Finding a target Young's modulus among crystals of three elements

There are 14 crystals of three elements to choose from, and the goal is a Young's modulus of 441 GPa within 20 GPa. Candidates are calculated in turn with PET-OMAD-S in UPET 0.3.1.

The formation energy of each candidate is already known from earlier calculations:

```json
[
  {"candidate": "HfTiN2", "structure": "P4/mmm", "formation energy (eV/atom)": -1.92},
  {"candidate": "ZnCd2Te3", "structure": "Pm", "formation energy (eV/atom)": -0.38},
  {"candidate": "TlCuSe2", "structure": "I-42d", "formation energy (eV/atom)": -0.21},
  {"candidate": "LaMg3Si2", "structure": "P6/mmm", "formation energy (eV/atom)": -0.18},
  {"candidate": "Ti3CN2", "structure": "P-3m1", "formation energy (eV/atom)": -1.66},
  {"candidate": "InPt2As", "structure": "Pmn2_1", "formation energy (eV/atom)": -0.38},
  {"candidate": "Nb4AsP3", "structure": "Fdd2", "formation energy (eV/atom)": -1.00},
  {"candidate": "Ga2TeS", "structure": "R-3m", "formation energy (eV/atom)": -0.28},
  {"candidate": "Pt2RuTe6", "structure": "C2/m", "formation energy (eV/atom)": -0.29},
  {"candidate": "HfMo3N4", "structure": "C2/m", "formation energy (eV/atom)": -0.86},
  {"candidate": "GaPt6Bi", "structure": "P4/mmm", "formation energy (eV/atom)": -0.25},
  {"candidate": "BaAuAs", "structure": "P6_3/mmc", "formation energy (eV/atom)": -0.91},
  {"candidate": "WSiN2", "structure": "P3m1", "formation energy (eV/atom)": -0.70},
  {"candidate": "Pd4Si3Ge", "structure": "Pm", "formation energy (eV/atom)": -0.59}
]
```

Earlier results for crystals of three elements show that those with a higher formation energy mostly have a lower Young's modulus. That guides the choice of the next candidate.

The search begins with ZnCd2Te3, which gives 44 GPa. Since the value falls short, a candidate with a lower formation energy comes next. That is Ti3CN2 (-1.66 eV/atom), which gives 431 GPa. That result is within the tolerance of the target, so this is the crystal the search was after.